The question is which of 14 crystals that contain tin reaches a mean nearest-neighbour distance of 2.478 Å, within 0.020 Å. Each candidate is calculated in turn, with PBE+D3(BJ) in VASP. For every candidate, the mean atomic mass is known in advance. It is listed below.

```
candidate             mean atomic mass (u)
ZnSnTe2 (P-6m2)                        110
ZnSn7O8 (Cm)                            64
GeSnSe4 (P-1)                           85
In2Cu2Au3SnBi (P3m1)                   142
Pt3SnSe2S6 (P3m1)                       88
Ti2Sn3Se10 (C2/m)                       83
GeSn3Se6S2 (P-3m1)                      81
Sn3PbO4 (I4mm)                          78
MgSn2PbO4 (I4mm)                        67
GeSnSe2S2 (Cm)                          69
TiSnSe2S2 (P3m1)                        65
ZrSnSe3S (Pm)                           80
Cd2GeSnO6 (R3)                          51
TaSnSe2S2 (Pm)                          87
```

Earlier results for crystals that contain tin show a trend. Those with a higher mean atomic mass mostly have a larger mean nearest-neighbour distance. This guides the choice of candidates.

Run 1 is for Sn3PbO4. It gives 2.249 Å. Too low. So the next candidate has a higher mean atomic mass. This is Pt3SnSe2S6, at 88 u. Result: 2.468 Å. The result is within the tolerance. This crystal is the answer. The search took two runs.